**Selecting from films with (110) faces by ionisation energy**

Among 9 films with (110) faces, one with an ionisation energy of 4.59 eV, within 0.10 eV, is sought. Candidates are calculated one at a time with PBE in Quantum ESPRESSO.

Earlier calculations give the band gap of each candidate, as listed below.

| candidate | crystal structure | film | band gap (eV) |
|---|---|---|---|
| CdF2(110) | fluorite | 5.8 Å | 2.630 |
| Rb2KCrF6(110) | Fm-3m | 12.7 Å | 1.955 |
| ZrSiO4(110) | I4_1/amd | 9.4 Å | 4.194 |
| GeSn(110) | zinc blende | 11.0 Å, H-capped | 0.309 |
| CdTe(110) | – | 9 Å, Te at the surface | 1.347 |
| AgPS3(110) | C2/m | 5.7 Å | 1.527 |
| AlCuSe2(110) | I-42d | 8.0 Å | 1.429 |
| Sc4AlN5(110) | I4/mmm | 6.7 Å | 0.557 |
| SiGe(110) | zinc blende | 7.9 Å, H-capped | 1.278 |

The choice rests on earlier results for films with (110) faces, in which a larger band gap mostly comes with a higher ionisation energy.

The search starts with Sc4AlN5(110), which gives 3.59 eV. Too low, so the search moves to a larger band gap. AlCuSe2(110), at 1.429 eV, gives 5.32 eV. The last two results, joined by a straight line, suggest a band gap of about 1.061 eV. Among the remaining crystals, SiGe(110) at 1.278 eV is closest. It gives 4.63 eV. This crystal meets the target within the tolerance, which ends the search.